Finding the isotropic strain that gives PtTe2 (P-3m1) the wanted pressure

For PtTe2 (P-3m1), we search for the isotropic strain that gives a pressure of 11.2 GPa, within 0.8 GPa. Each run uses PBEsol in the unnamed plane-wave code. We pick the answer from -3, -2.5, -1, -0.5, +0.5, +1, +1.5, +2 and +2.5 %, because those are the only settings we can run.

Our first run uses +1 % and returns -2.5 GPa. So far the result is too low. We know that compressing the lattice raises the pressure, so the next run uses -1 % and gives 3.0 GPa. From the last two runs, a linear estimate gives about -3.98 %. The nearest setting we can use is -3 %, and it gives 11.0 GPa. This meets the target of 11.2 GPa within the tolerance, which ends the search after three runs.